Our aim was to find a candidate among 14 films that contain silicon with an ionisation energy within 0.100 eV of 5.048 eV. The calculations were done one crystal at a time in GPAW with PBE. Earlier calculations give us the band gap of each candidate, listed in the following table.

| candidate | crystal structure | film | band gap (eV) |
|---|---|---|---|
| SiGe3(11-20) | P3m1 | 4.0 Å, H-capped | 2.599 |
| Si3S2O4(100) | – | 8 Å, S at the surface | 4.511 |
| Si3SnC4(11-20) | P3m1 | 6.4 Å | 0.754 |
| ZnAg2SiSe4(100) | I-4 | 15.0 Å | 1.060 |
| HfSiTe4(110) | Cmc2_1 | 3.8 Å | 1.414 |
| SiC(110) | zinc blende | 14.0 Å, H-capped | 1.674 |
| BaLi2Si(100) | Pmmn | 9.3 Å | 0.423 |
| Si2Sn(100) | I-4m2 | 6.2 Å, H-capped | 0.978 |
| Y2Si3N4O3(100) | P-42_1m | 11.5 Å | 1.659 |
| SiGeO4(110) | I4_1md | 4.4 Å | 3.070 |
| SiGe4Sn(11-20) | P3m1 | 6.2 Å, H-capped | 1.169 |
| Si2Ge(001) | C2/m | 11.5 Å, H-capped | 0.938 |
| MgSiN2(100) | Pna2_1 | 5.3 Å | 2.272 |
| SnSiO4(010) | – | 10 Å, O at the surface | 1.250 |

For films that contain silicon, a larger band gap usually goes along with a higher ionisation energy, based on earlier results. This helped us choose the next candidate.

For Si3S2O4(100), our first candidate, we get an ionisation energy of 6.618 eV. Since this is too high, the next candidate should have a smaller band gap. We chose SiGe3(11-20) (2.599 eV) and got 5.460 eV. Drawing a straight line through the two latest results, we expect the target near a band gap of 1.919 eV. The closest remaining candidate is SiC(110) at 1.674 eV, which gives 5.062 eV. This crystal fits the target of 5.048 eV, and the search ends after three runs.